This study searches for the biaxial strain in the (001) plane that brings the volume per atom of Al3Ag (C2/m) to 16.78 Å³, to within 0.02 Å³, using EAM calculations in LAMMPS. Runs can be performed at -1.6, -0.8, 0, +0.8 and +1.6 %, and at no settings in between.

Starting from 0 %, the first result is 16.65 Å³. At this point the result is too low. It is known that stretching a crystal usually gives it more volume. This points the search toward +1.6 %, where the value is 16.91 Å³. A linear estimate from the last two results places the target near +0.80 %, so the next run is at +0.8 %, the closest available setting. It yields 16.77 Å³. The result lies within the tolerance, and the search is complete after three runs.

The following table gathers every run from the preceding description, in chronological order.

```
strain (%)  volume per atom (Å³)
0                          16.65
1.6                        16.91
0.8                        16.77
```